# Screening of indium-doped crystals for a target substitution energy

Among 10 indium-doped crystals, the aim was to find one with a substitution energy of 0.983 eV, within 0.080 eV. Each candidate was calculated separately with r2SCAN in VASP 6.6.1. Earlier calculations had given the distance to the site's neighbours for each candidate, as shown in the following table.

| candidate | crystal structure | defect | mean distance to neighbours (Å) |
|---|---|---|---|
| MgCdS2 | R-3m | In-doped, cell of 28 atoms | 2.7229 |
| Sr2HfSnO6 | I4/m | In-doped, cell of 40 atoms | 2.1254 |
| NiSi | P2_13 | In-doped, cell of 32 atoms | 2.5646 |
| Si | I4_1/amd | In-doped, cell of 48 atoms | 2.8090 |
| HfGeSn2O8 | Immm | In-doped, cell of 24 atoms | 2.1371 |
| HfZn2 | cubic Laves | In-doped, cell of 24 atoms | 2.6787 |
| SnO2 | – | In-doped, sheet, cell of 36 atoms | 2.1625 |
| CdAs2 | I4_122 | In-doped, cell of 24 atoms | 2.7799 |
| SiGe | P6_3mc | In-doped, cell of 32 atoms | 2.5337 |
| AlCo | CsCl type | In-doped, cell of 32 atoms | 2.5228 |

Among indium-doped crystals, a larger distance to the site's neighbours had mostly come with a lower substitution energy in earlier results, so this trend was followed when picking candidates.

First, In-doped SnO2 was calculated, giving a substitution energy of 2.365 eV. This was too high, so a crystal with a larger distance to the site's neighbours was chosen next: In-doped SiGe, whose distance to the site's neighbours was 2.5337 Å. It gave 0.951 eV. Since this was close enough to 0.983 eV, this crystal was the one looked for and the search ended after two runs.